## Pressure required for a target density in GaInTeSe (P-6m2)

Target: a density of 5.68 g/cm³ for GaInTeSe (P-6m2), within 0.03 g/cm³. Variable: pressure. Method: PBE+D3(BJ) in GPAW. The available settings are limited to 0, 1, 2 and 4 GPa.

First run, at 0 GPa: 5.50 g/cm³. The last result was too low. Given that pressure raises the density, 2 GPa is chosen next. It yields 5.83 g/cm³. By a linear estimate the target lies at about 1.1 GPa. The next run is at the nearest available setting, 1 GPa: 5.68 g/cm³. The target is 5.68 g/cm³, and this result is within tolerance. The search ends after three runs.